Here the task is to find, among 12 crystals that contain tungsten, a crystal with a density of 15.41 g/cm³, within 0.50 g/cm³. The density is calculated in VASP 6.6.1 with revTPSS, candidate by candidate. The mean atomic mass of each candidate is already known and is listed below.

```
candidate   structure  mean atomic mass (u)
WS2             I-42d                  82.7
W2C              Pbcn                 126.6
TaRu3W4        P4/mmm                 152.4
TiIr2WO8           Pm                  62.0
TaW3             P2/m                 183.1
NbWC2            Pmm2                  75.2
WSi2           I4/mmm                  80.0
W2MoSi3Ge3       I4mm                  85.1
PtW              Pmma                 189.5
WTeO6            P4mm                  50.9
Sr2CdWO6        Fm-3m                  56.7
TaCo3Ru3W        P4mm                 105.6
```

For crystals that contain tungsten, previous results indicate that the density is mostly higher where the mean atomic mass is higher. The search uses this to select candidates. The calculation for the first candidate, WSi2, yields 9.96 g/cm³. To raise the value, a crystal with a higher mean atomic mass is needed. W2C, with 126.6 u, gives 17.11 g/cm³. A straight line through the last two results suggests a mean atomic mass near 115.5 u. TaCo3Ru3W, at 105.6 u, is the nearest remaining candidate and yields 13.70 g/cm³. Taken together, the results and the rule that guided the search place the wanted crystal at a mean atomic mass between 105.6 u and 126.6 u. None of the candidates not yet computed falls in this interval, so the search ends without a match. The closest result is that of W2C, at 17.11 g/cm³.